Sought is the biaxial strain in its plane that brings the band gap of CuF2 (single layer) to 0.661 eV, to within 0.010 eV, as calculated with PBEsol in GPAW. The setting must be one of 0, +1, +2 and +4 %, as no other runs are possible.

The first run, at 0 %, gives 0.699 eV.
Result of the first run: too high, at an extreme setting. That leaves the settings on one side only. Next: +1 %, which gives 0.655 eV.
The search therefore ends here, after two runs, with a result close enough to 0.661 eV.
An interpolation between the runs puts exactly 0.661 eV at about +0.86 %.